## Finding a crystal with a wanted longitudinal speed of sound among crystals of space group C2/m

Among 10 crystals of space group C2/m, one with a longitudinal speed of sound of 7.0 km/s, within 0.1 km/s, is sought. Candidates are calculated one at a time with PET-OMat-S in UPET. Earlier calculations give the volume per atom of each candidate, as listed below.

```
candidate	volume per atom (Å³)
TaNbC2	11.3
TaW4	16.5
TaPb2BiO6	15.4
HfW2Si6	14.5
ZrHfCo4Si4	13.5
Al8Si3C3	15.8
ZrWSn2Se8	27.5
VCo4Mo	11.7
HfTiC2	11.4
Al3Cu	15.0
```

Earlier results for crystals of space group C2/m link volume per atom and longitudinal speed of sound: where the volume per atom is larger, the longitudinal speed of sound is mostly lower. This rule guides the search.

The first candidate is TaW4, and its longitudinal speed of sound comes out as 4.8 km/s. The result is too low. Next is TaNbC2, whose volume per atom is smaller at 11.3 Å³, and it gives 7.0 km/s. This crystal meets the target within the tolerance, which ends the search.